For Ni3B (Pnma), the question is which pressure brings the lattice parameter c to 4.3131 Å within 0.0030 Å. Calculations with PBEsol in Quantum ESPRESSO were used to find out. Because the available runs cover just 0, 3, 6 and 12 GPa, the question can only be answered to the resolution of these settings.

The search began with a run at 0 GPa, giving 4.3280 Å. It is known that pressure usually shortens the lattice parameters. As the result up to this point was too high, this pointed towards 6 GPa, which gave 4.2965 Å. A straight line through the last two runs reaches the target at about 2.8 GPa. The nearest available setting is 3 GPa, which gives 4.3123 Å. The result is within the tolerance of the target, so the search finished after three runs.